Using PET-MAD-S 1.6 calculations in UPET 0.3.1, one crystal at a time, we look among 13 crystals of two elements for a maximum zone-centre phonon frequency without LO shift of 782.3 cm⁻¹, within 20.0 cm⁻¹. The mean nearest-neighbour distance of every candidate is already known from earlier calculations, and the values are collected in the following table.

\begin{tabular}{lrr}
\hline
candidate & structure & mean nearest-neighbour distance (Å) \\
\hline
Li2O & Pn-3m & 1.79 \\
Ge3Sn & P3m1 & 2.52 \\
ZnS & P6\_422 & 2.37 \\
NbTe & NiAs type & 2.82 \\
SiGe & Pmma & 2.38 \\
VN & wurtzite & 1.88 \\
Al2Sn & Immm & 2.87 \\
LuHg & CsCl type & 3.13 \\
Cu2Pt & P-3m1 & 2.56 \\
Ge3P4 & P31c & 2.33 \\
NiSb2 & Pnnm & 2.55 \\
AgMo & Cmmm & 2.64 \\
ScSn2 & cubic Laves & 3.17 \\
\hline
\end{tabular}

For crystals of two elements, earlier results indicate that mean nearest-neighbour distance and maximum zone-centre phonon frequency without LO shift mostly run against each other. A larger mean nearest-neighbour distance tends to mean a smaller value of maximum zone-centre phonon frequency without LO shift, and we let this steer the search. The search opens with AgMo, whose maximum zone-centre phonon frequency without LO shift is 183.6 cm⁻¹. We are below the target and therefore move to a smaller mean nearest-neighbour distance. For Li2O, at 1.79 Å, we find 770.2 cm⁻¹. With this result the search ends, since the crystal matches the target of 782.3 cm⁻¹.